For RuMoN2 (P3m1), we search for the pressure at which the density equals 9.88 g/cm³ within 0.03 g/cm³. All runs use PBEsol in the unnamed plane-wave code. Only 0, 5, 10, 15 and 20 GPa are available as settings for the runs.

A first run at 0 GPa returns 9.42 g/cm³. The current result is too low. We use the fact that pressure raises the density and choose 10 GPa as the next setting. This run gives 9.72 g/cm³.

Through the last two results, a straight line hits the target near 15.3 GPa. At 15 GPa, the nearest setting we can use, we get 9.86 g/cm³. That is close enough to the target 9.88 g/cm³, and the search ends. It takes three runs in total.

All runs from the steps above appear below, in the order of calculation.

| pressure (GPa) | density (g/cm³) |
|---|---|
| 0 | 9.42 |
| 10 | 9.72 |
| 15 | 9.86 |